Question: which share of C replaced by Si brings the lattice parameter a of CN (Pnnm) to 4.793 Å, within 0.040 Å? We use PET-MAD-S 1.6 calculations in UPET to find out. Only the settings 0, 25, 50, 75 and 100 % can be used for the runs.

We start at 0 %. The result is 3.948 Å. The result of the first run, at an end setting, is too low. This leaves settings on one side only. So 25 % is the next choice. It gives 4.159 Å. The last step went the right way, but not far enough. We go further, to 75 %. This gives 4.563 Å. Right direction, too small a step. We continue to 100 %. The result is 4.779 Å. This lies within the tolerance. The search took four runs.